At which biaxial strain in the (0001) plane does Li2BiSbO6 (R3) reach a band gap of 1.77 eV, within 0.02 eV? We answer this with LDA calculations in SIESTA. Structural relaxation was done separately, with PBEsol. Runs can only be done at -1.6, -0.8, 0, +0.8 and +1.6 %.

The first run, at 0 %, gives 1.59 eV. Since the result falls short and a single run cannot show the direction, we probe +1.6 %. The result is 1.39 eV. Drawing a straight line through the last two points puts the target near -1.44 %. We run the closest available setting, -1.6 %, and get 1.78 eV. The target of 1.77 eV is thus met within the tolerance after three runs.